Finding a target work function among films with (110) faces that contain vanadium

This section records a search among 13 films with (110) faces that contain vanadium for one with a work function of 4.78 eV, within 0.04 eV. Each candidate was calculated in turn with PBE in VASP 6.6.1. Earlier calculations give the mean nearest-neighbour distance of all candidates, as listed below.

| candidate | crystal structure | film | mean nearest-neighbour distance (Å) |
|---|---|---|---|
| TiVSi4(110) | F222 | 4.1 Å | 2.50 |
| V(110) | bcc | 10.6 Å | 2.52 |
| VNi2(110) | Immm | 10.3 Å | 2.46 |
| VAu4(110) | I4/m | 13.8 Å | 2.81 |
| TiVBC(110) | – | 8 Å, Ti at the surface | 2.09 |
| VNiSi(110) | half-Heusler | 5.8 Å | 2.32 |
| VCoSi(110) | half-Heusler | 9.6 Å | 2.29 |
| NbVBC(110) | – | 8 Å, Nb at the surface | 2.08 |
| VAlCoCu(110) | P4mm | 5.9 Å | 2.40 |
| V3GaCo3Si2(110) | – | 12 Å, Ga at the surface | 2.31 |
| VNiPt(110) | Imm2 | 6.5 Å | 2.52 |
| VB(110) | rock salt | 9.1 Å | 2.10 |
| TaVC2(110) | P4/mmm | 4.4 Å | 2.07 |

Among films with (110) faces that contain vanadium, earlier results show that those with a larger mean nearest-neighbour distance mostly have a larger work function. I used this to guide the choice.

I started with TiVBC(110), which gives 4.58 eV.

That is too low, so I turned next to a crystal with a larger mean nearest-neighbour distance: VCoSi(110), whose mean nearest-neighbour distance is 2.29 Å. It gives 4.42 eV.

Here the result for VCoSi(110) went against the rule of thumb, away from the target. Since the mean nearest-neighbour distance does not settle it, the search continues. Since the result is too low, the next candidate has a larger mean nearest-neighbour distance. I chose TiVSi4(110) (2.50 Å), which gives 3.97 eV.

Against the rule of thumb, TiVSi4(110) took the result further from the target. The mean nearest-neighbour distance alone does not decide the outcome, and the search goes on. Since the result is too low, the next candidate has a larger mean nearest-neighbour distance. I chose V(110) (2.52 Å), which gives 4.76 eV.

This crystal is the one I was looking for.